## Finding the biaxial strain in the (110) plane that gives Ba2CaWO6 (I4/m) a chosen density

What biaxial strain in the (110) plane gives Ba2CaWO6 (I4/m) a density of 6.73 g/cm³, within 0.02 g/cm³? PBEsol calculations in GPAW provide the answer. The choice is limited to -4.5, -3, -1.5 and 0 %, since runs are possible only there.

At −4.5 %, the first run gives 7.15 g/cm³.
So far the result is too high, and stretching a crystal usually lowers its density. The search therefore continues with −1.5 %, giving 6.88 g/cm³.
A linear estimate from the last two runs puts the target near +0.2 %. The closest available setting is 0 %, which gives 6.74 g/cm³.
That lies close enough to the target of 6.73 g/cm³, and the search stops here.

The complete set of runs, in chronological order, is given in the table.

| strain (%) | density (g/cm³) |
|---|---|
| −4.5 | 7.15 |
| −1.5 | 6.88 |
| 0 | 6.74 |